This search looked for a crystal among 8 crystals of two elements whose band gap was 2.451 eV to within 0.090 eV. Each candidate was calculated separately with WC in Quantum ESPRESSO. These calculations started from structures that had already been relaxed with PBEsol. The table below gives the known mean atomic mass of each candidate.

```
candidate	structure	mean atomic mass (u)
Na2S	antifluorite	26.0
CdS	NiAs type	72.2
Ir3Ru4	P3m1	140.1
Ta2O5	Cmmm	63.1
VO2	rutile	27.6
Co3Rh2	Fmmm	76.5
CoNi3	P4/mmm	58.8
TiO2	P2_1/c	26.6
```

In earlier results for crystals of two elements, a smaller band gap was mostly found where the mean atomic mass was higher. This trend guided the search.

The first candidate was CoNi3, with a band gap of 0.000 eV. The value was too low. The search moved to a lower mean atomic mass with TiO2 (26.6 u), which gave 2.232 eV. To bring the value up toward the target, Na2S was taken next for its lower mean atomic mass of 26.0 u. The result was 2.412 eV. The search ended with Na2S, which gave 2.412 eV and met the target of 2.451 eV.